For 10 crystals of space group P4mm, the task is to find one whose minimum direct gap equals 2.1 eV within 0.1 eV, by calculating the minimum direct gap of single candidates in VASP with rev-vdW-DF2. The table below lists the formation energy of the candidates, as determined in earlier calculations.

| candidate | formation energy (eV/atom) |
|---|---|
| MgGe3O4 | -1.51 |
| MgPb3O4 | -1.53 |
| MgTiO3 | -2.95 |
| Zn2GeSn3O6 | -1.28 |
| ZnGe2O3 | -1.16 |
| MgTiSe3 | -0.82 |
| SnPbO2 | -1.36 |
| Ge4TeSe3 | -0.20 |
| MgSnS2 | -0.80 |
| MgSn3O4 | -1.69 |

Among crystals of space group P4mm, a higher formation energy has mostly been found together with a smaller minimum direct gap in earlier results, and the search is guided accordingly. MgTiSe3 was calculated first and yielded 0.8 eV. As the last result is too low, MgSn3O4, with a lower formation energy (-1.69 eV/atom), was calculated next and gave 1.8 eV. Being below the target, the result points to a lower formation energy. For MgTiO3 (formation energy -2.95 eV/atom), the calculation gave 3.1 eV. The range from -2.95 eV/atom to -1.69 eV/atom is indicated for the formation energy of the wanted crystal by the results so far and by the rule used to guide the search. No untried candidate is found in that range, so the search is closed without a result. The closest value obtained was that of MgSn3O4, 1.8 eV.